Among 11 crystals that contain mercury, the aim is a minimum direct gap of 0.56 eV (tolerance 0.06 eV). Candidates are calculated one by one using rev-vdW-DF2 in VASP. Earlier calculations give the mean nearest-neighbour distance of each candidate:

```
candidate,mean nearest-neighbour distance (Å)
ZnHgSe2 (P-3m1),2.578
HgPb3Te4 (R3m),3.003
HgS (Pnma),2.403
HgS (P3_221),2.421
HgPbSeS (P6_3mc),2.697
Zn3HgTe4 (R3m),2.678
MgHgO2 (R-3m),2.036
HgBr2 (P4_2/nmc),2.674
HgWSO6 (P-42_1m),1.771
Cd3HgS4 (Cm),2.553
HgO (Pnma),2.073
```

Earlier results for crystals that contain mercury show that a larger mean nearest-neighbour distance mostly goes with a smaller minimum direct gap, which guides the choice of candidates.

The first candidate is HgBr2, with a minimum direct gap of 1.14 eV.

The result exceeds the target. We turn to HgPb3Te4, whose mean nearest-neighbour distance is larger at 3.003 Å, and obtain 0.57 eV.

With the target of 0.56 eV met, this crystal is the one sought, found after two runs.